In this exercise, we look for the biaxial strain in the (11-20) plane at which TiRu2BiO6 (R3) has a density of 7.873 g/cm³, to within 0.006 g/cm³. The calculations use PBEsol in VASP. In this exercise, calculations are limited to 0, +1, +2 and +3 %.

The calculation at +2 % comes out at 7.923 g/cm³. So far the value is too high. Since stretching a crystal usually lowers its density, the next run uses +3 %, which gives 7.874 g/cm³. We are within the tolerance now, so the search stops here after two runs.